## Finding a target band gap among crystals that contain indium

We look for a crystal with a band gap of 1.621 eV within 0.050 eV among 11 crystals that contain indium. Each candidate gets its own HSE06@PBE calculation in GPAW. The calculations start from structures already relaxed with PBE. The candidates and their known mean atomic masses:

```
candidate,mean atomic mass (u)
Cs3K9In2As6 (Pm),71.5
Ga3InP4 (R3m),56.0
AlGaIn2P4 (Fmm2),56.3
InSbTeS2 (Imm2),85.7
Y2AlIn2N5 (Imm2),50.4
InAgO2 (P6_3/mmc),63.7
In3BP4 (Pm),59.9
Al2In2CdHgO8 (Pm),51.8
ZnIn4HgO8 (F-43m),60.9
In2CdS4 (spinel),67.2
Al3GaIn4S12 (R3),49.7
```

We let earlier results guide the choice: for crystals that contain indium, the band gap is mostly smaller where the mean atomic mass is higher.

The first candidate is Cs3K9In2As6, and its band gap comes out as 0.785 eV. Since the value is too low, we choose Ga3InP4, with a lower mean atomic mass of 56.0 u, and obtain 1.653 eV. The result satisfies the target 1.621 eV, so the search ends here. It takes two runs.